For HfTi2WO8 (P-4m2), the aim was to find the biaxial strain in the (110) plane at which the density reaches 6.21 g/cm³, to within 0.01 g/cm³. The calculations were made with CHGNet 0.3.0 in the chgnet package. Please keep in mind that the runs are restricted to 0, +1, +2 and +3 %.

I began at +3 %, which gave 6.17 g/cm³. It is known that stretching a crystal usually lowers its density. As the value was too low, the next run used +1 %, and the result was 6.25 g/cm³. Drawing a straight line through the last two results, one arrives at about +2.0 %. The closest setting available is +2 %, and it gave 6.21 g/cm³. With this result the target is met within the tolerance, after three runs.

Below is a table of all the runs mentioned, kept in their original order.

```
strain (%)  density (g/cm³)
3                      6.17
1                      6.25
2                      6.21
```